Problem: 12 crystals of three elements are candidates for a Young's modulus of 186.02 GPa, within 6.00 GPa. We calculate them one by one with PBE+D3(BJ) in SIESTA 5.4.2. From earlier calculations, the candidates have the following values of volume per atom.

| candidate | volume per atom (Å³) |
|---|---|
| InAgO2 (R-3m) | 15.23 |
| Na2Cd3Te4 (P-43m) | 33.03 |
| Cs2CdCl4 (I4/mmm) | 33.64 |
| Al2SbAs (P-4m2) | 26.18 |
| Na6BiSb (P-6m2) | 28.82 |
| ZnSiN2 (R-3m) | 8.62 |
| Mg6SiGe2 (Immm) | 21.18 |
| MgCdO2 (P4/mmm) | 11.81 |
| Li2CuBr3 (P-3m1) | 19.47 |
| Cs2CdF4 (I4/mmm) | 21.39 |
| Al2AsP (R3m) | 21.78 |
| CaPbF4 (R-3m) | 15.82 |

Earlier results for crystals of three elements show that a larger volume per atom mostly goes with a lower Young's modulus. This guides the choice.

Calculating InAgO2 first yields a Young's modulus of 67.27 GPa. To bring the value up, we choose a smaller volume per atom. ZnSiN2 has 8.62 Å³ and gives 374.57 GPa. Linear estimate from the last two results: a volume per atom of about 12.68 Å³. The closest remaining candidate is MgCdO2, at 11.81 Å³. It gives 182.37 GPa. This is the one looked for. It agrees with 186.02 GPa within the tolerance.